Search for a specific minimum direct gap among crystals that contain zinc

To find a minimum direct gap of 1.696 eV, within 0.090 eV, among 14 crystals that contain zinc, I ran SCAN calculations in VASP 6.6.1 for one candidate after another. Structural relaxation was carried out separately, with PBE, prior to these calculations.

The mean atomic mass is already known for all candidates:

| candidate | structure | mean atomic mass (u) |
|---|---|---|
| MgZn2O3 | P6_3mc | 33.8 |
| Mg6ZnSnSe8 | C2/m | 60.1 |
| ZnPbS2 | P3m1 | 84.2 |
| ScZn3InO6 | R3m | 41.1 |
| Zn2Cd3HgSe6 | P3m1 | 95.2 |
| ZnPb3Se4 | R-3m | 125.4 |
| Zn2As2O7 | C2/m | 35.7 |
| ZnCdO2 | R3m | 52.4 |
| Zn2P2O7 | C2/m | 27.7 |
| ScZnInC2 | P-4m2 | 49.8 |
| ZnCdSeS | Cm | 72.2 |
| Li2ZnSnS4 | I-4 | 40.8 |
| Zn3SnO4 | P3m1 | 47.4 |
| ZnO | P4_2/mnm | 40.7 |

Earlier results for crystals that contain zinc show that those with a higher mean atomic mass mostly have a smaller minimum direct gap, and this is used to guide the choice of candidates.

1. Starting with ZnCdO2, the result is 0.273 eV.
2. Since the result is below the target, I chose a crystal with a lower mean atomic mass, namely Zn2P2O7 (27.7 u), which gave 4.675 eV.
3. Draw a straight line through the last two points. It reaches the target at a mean atomic mass of roughly 44.4 u. Zn3SnO4, at 47.4 u, is the closest match left. It gives 0.734 eV.
4. A linear estimate from the last two points places the target near a mean atomic mass of 42.6 u. The closest remaining candidate is ScZn3InO6, at 41.1 u, which yielded 1.642 eV.

That matches the target of 1.696 eV, so this crystal is the one looked for.